The aim is to find the biaxial strain in the (001) plane at which CaF2 (fluorite) has a volume per atom of 14.3 Å³, to within 0.1 Å³. Runs are made with PET-OMat-S in UPET. The calculations are limited to 0, +1.5, +3 and +4.5 %, and no other settings are possible.

We start at 0 % and obtain 14.0 Å³. Current value: too low. Because stretching a crystal usually gives it more volume, the search moves toward +1.5 %. Result: 14.3 Å³. That is close enough to the target 14.3 Å³, and the search ends after two runs.